Search among crystals that contain mercury by minimum direct gap

Among 10 crystals that contain mercury, a crystal with a minimum direct gap of 2.7 eV within 0.1 eV is sought. The minimum direct gap is calculated for one candidate at a time, with PBE0@PBE in GPAW 26.7.0. The geometries used here were obtained from an earlier relaxation with r2SCAN. Values of mean atomic mass, already known, are tabulated for the candidates below.

| candidate | structure | mean atomic mass (u) |
|---|---|---|
| MgCdHgSe3 | P3m1 | 95.70 |
| AgHgAsS3 | Cc | 79.93 |
| Cd5HgS6 | P3m1 | 79.58 |
| Zn5HgS6 | P3m1 | 59.99 |
| ZnCd2HgSe4 | P3m1 | 100.83 |
| Cd2HgSeS2 | Imm2 | 94.75 |
| Zn5Hg3SeS7 | P3m1 | 77.00 |
| ZnHgS2 | P6_3mc | 82.52 |
| Zn3HgSe4 | P3m1 | 89.08 |
| Ga2HgTe4 | I-4 | 121.49 |

The choice is guided by earlier results for crystals that contain mercury, in which a higher mean atomic mass mostly came with a smaller minimum direct gap. The minimum direct gap of Cd5HgS6, taken first, comes out as 2.3 eV. With the result too low, Zn5HgS6 is calculated next, as its mean atomic mass of 59.99 u is lower. The value obtained is 2.7 eV. This result is close enough to 2.7 eV, and the crystal is taken as the one sought. In total, two runs were made.